We ask at which thickness of a film with (11-20) faces the minimum direct gap of ZnHgTeSe (P3m1) reaches 1.47 eV within 0.03 eV, and answer this with r2SCAN calculations in GPAW. We compute this quantity only at 6.5, 8.6, 10.8 and 12.9 Å.

The first run, at 10.8 Å, gives 1.19 eV. This is too low, and a single run does not show which way to go, so we add a second run at 8.6 Å, which gives 1.47 eV. The result meets the tolerance, and no further runs are needed.